We look for the biaxial strain in the (001) plane at which ScIn3Cu4O8 (C2/m) has a minimum direct gap of 0.552 eV. A deviation of up to 0.010 eV is accepted. The calculations use PBEsol in SIESTA. The crystal structures had been relaxed beforehand with a different method, PBE. Runs can be carried out at -1.6, -0.8, 0, +0.8 and +1.6 % and at no other settings.

The first setting tried is 0 %. The calculation gives 0.668 eV.

This is too high. With one run, the right direction is unknown. The second run uses +0.8 %. Its result is 0.609 eV.

A straight line through the two latest runs suggests about +1.57 %. The run is made at +1.6 %, the closest available setting. It gives 0.547 eV.

This is within the tolerance of the target. The search stops here.